Take BP (wurtzite). Which pressure gives it a lattice parameter a of 3.2216 Å, to within 0.0020 Å? We'll find out by running GFN1-xTB in tblite 0.8.0. We can't pick any setting we like. We can run at 0, 2, 4 and 8 GPa, and only there.

First run: 8 GPa. Result: 3.1718 Å. Right now we are too low. Here is the physics: pressure usually shortens the lattice parameters. That points to 2 GPa. The result is 3.2071 Å. A linear estimate from the last two runs says about -0.5 GPa. Closest available is 0 GPa. It gives 3.2205 Å. That is within the tolerance. We stop here.